We search for the biaxial strain in the (001) plane at which the in-plane stress of Cu2ZnSnSe4 (I-4) reaches -0.724 GPa within 0.100 GPa, computing each run with r2SCAN in the unnamed code. The setup permits runs at -2, -1, +1 and +2 %. No intermediate or further settings enter the calculation.

We begin with a run at +2 %. It gives 1.389 GPa. The current value is too high. Since more stretching needs more tensile stress, the search moves to +1 %, which gives 0.722 GPa. A straight line through the two latest runs points to about -1.2 %. The closest available setting, -1 %, returns -0.755 GPa. With this result inside the tolerance around the target of -0.724 GPa, the search concludes after three runs.